Among 11 crystals that contain arsenic, the crystal with a maximum zone-centre phonon frequency without LO shift of 82 cm⁻¹, within 20 cm⁻¹, was searched for by calculating candidates individually with PET-OMat-S in UPET. The mean atomic mass of every candidate is known in advance and is given in the following table.

```
candidate,structure,mean atomic mass (u)
In2BSb2As,P3m1,93
ZnAuAs,half-Heusler,112
VPb2AsO6,P4/mmm,64
Ca2ZnAs2,I4/mmm,59
Li2TaAsO6,R3,37
Al7As6P,Imm2,48
ScCd2AsO6,P4/mmm,44
NbAs,I4_1md,84
Co2NiIrAs2,P-62m,86
Ga4Sb3As,P-43m,90
KSnAsCl2,P-6m2,61
```

Among crystals that contain arsenic, earlier results show that a higher mean atomic mass generally goes with a lower maximum zone-centre phonon frequency without LO shift. This trend guided the choice of candidates.

Li2TaAsO6 was calculated first, with a maximum zone-centre phonon frequency without LO shift of 843 cm⁻¹. The result lies above the target. The next candidate, ZnAuAs, has a higher mean atomic mass (112 u) and gave 89 cm⁻¹. As the value lies within the tolerance, this is the crystal sought, found after two runs.